The biaxial strain in the (001) plane that gives GaP (zinc blende) a chosen band gap

For GaP (zinc blende), the band gap depends on biaxial strain in the (001) plane. The aim is a value of 1.510 eV, within 0.010 eV. The calculations are done with revPBE in FLEUR MaX-R8.1. The crystal structures were relaxed beforehand with PBE. The settings at which a calculation may be performed are restricted to -3, -2, -1 and 0 %.

The first result is 1.665 eV. It comes from the run at 0 %.

The first value was too high. It came from a setting at the end of the range. Every other setting lies on the same side. We try −1 % and get 1.613 eV.

Draw a straight line through the last two results. It meets the target near −3.0 %. The closest setting is −3 %, which gives 1.388 eV.

A linear estimate puts the target near −1.9 %. The nearest setting available is −2 %. There the result is 1.503 eV.

The target is 1.510 eV, and this is within the tolerance. We stop here.